**Locating the share of Zn replaced by Cd at which MgZn4O5 (Cm) reaches a set formation energy**

Using SevenNet with SevenNet-0, we vary the share of Zn replaced by Cd for MgZn4O5 (Cm) until its formation energy comes to −1.695 eV/atom, within 0.020 eV/atom. Runs are possible only at 0, 25, 50, 75 and 100 %, so the answer is limited to these settings.

The first run, at 25 %, gives −1.607 eV/atom. Too high, but a single run does not tell us the direction. At 0 % the result is −1.704 eV/atom. That meets the target of −1.695 eV/atom within the tolerance. The search ends after two runs.